# Search over biaxial strain in the (001) plane for a chosen minimum direct gap in Si2GeSnO8 (P2/m)

At which biaxial strain in the (001) plane does the minimum direct gap of Si2GeSnO8 (P2/m) come to 1.681 eV, within 0.030 eV? Calculations with PBE in CP2K 2026.2 are used to answer this. Calculations are available only at the following settings: -2.4, -1.2, 0, +1.2 and +2.4 %.

The search begins at 0 %, which gives 1.980 eV. This is too high, and one run does not show which way to move, so a second run is made at +1.2 %. It gives 1.826 eV. A linear estimate based on the last two runs gives about +2.3 %. Taking the nearest available setting, +2.4 %, the result is 1.678 eV. This value is acceptable, being within the tolerance, and the search concludes with three runs in all.